# Which number of layers gives BN (Fmm2) the wanted ionisation energy

At what number of layers does the ionisation energy of BN (Fmm2) reach 5.983 eV, within 0.007 eV? Calculations with LDA in GPAW answer this. All calculations start from structures that had been relaxed with rev-vdW-DF2. Only 1, 2, 3 and 4 layers can be used as settings.

First run: 6.004 eV at 3 layers. The result is too high. With only one point, the direction is unknown. A second run at 1 layer gives 6.125 eV. The value moved away from the target. The search turns to 4 layers, on the other side. The result is 5.985 eV. The search ends here, after three runs. The result is within the tolerance.